Using VASP with PBE, the search determines the pressure at which the static permittivity of SrF2 (fluorite) equals 6.30, within a tolerance of 0.08. The available settings are 0, 2, 4, 6 and 8 GPa, and runs at any other setting are not possible.

The search begins at 0 GPa, where the calculation gives 7.58. With the starting setting at the edge of what is available and its result above the target, the search can only proceed in one direction. It moves to 2 GPa, where the calculation returns 7.02. The linear estimate from the last two runs is about 4.6 GPa. Taking the nearest available setting, 4 GPa, the calculation gives 6.61. A linear estimate based on the last two runs gives about 5.5 GPa, and the run at the nearest available setting, 6 GPa, results in 6.29. The value is close enough to the target, and the workflow ends the search at this point.